Let's find a crystal among 8 crystals that contain thorium whose effective electron mass is 1.9 mₑ, within 0.1 mₑ. We run VASP 6.6.1 with r2SCAN on one candidate at a time.

From earlier calculations, we already know the band gap of each candidate:

\begin{tabular}{lr}
\hline
candidate & band gap (eV) \\
\hline
ThHfSi2O8 (I-4m2) & 5.2 \\
ThBrN (P4/nmm) & 3.0 \\
Th2BrN2Cl (P4mm) & 2.9 \\
ThKCuS3 (Cmcm) & 2.3 \\
ThPdSn (half-Heusler) & 0.4 \\
Th2BrN2Cl (P2\_1/m) & 2.9 \\
Th2SiGeO8 (I-4m2) & 5.1 \\
ThNiSn (half-Heusler) & 0.4 \\
\hline
\end{tabular}

We can use a trend from earlier results: among crystals that contain thorium, the band gap and the effective electron mass mostly rise together. So when the effective electron mass should be larger, we pick a candidate whose band gap is larger.

We begin with Th2SiGeO8. The calculation gives 0.7 mₑ.

With the value below the target, ThHfSi2O8 is tried next for its larger band gap of 5.2 eV. The result is 1.9 mₑ.

So this crystal is the one we wanted, and we are done.